The following runs, performed with PBE in the unnamed plane-wave code, seek the biaxial strain in the (001) plane that brings the mean nearest-neighbour distance of Zr3HfIn6Au6 (I-42m) to 3.037 Å, with a tolerance of 0.003 Å. Calculations are available only at the following settings: -2.4, -1.6, -0.8 and 0 %.

Starting at −1.6 %, the value obtained is 2.991 Å.

So far the result is too low. It is known that stretching a crystal usually moves its atoms apart. The search therefore moves to 0 %, which yields 3.036 Å. With this result inside the tolerance, the search is complete after two runs.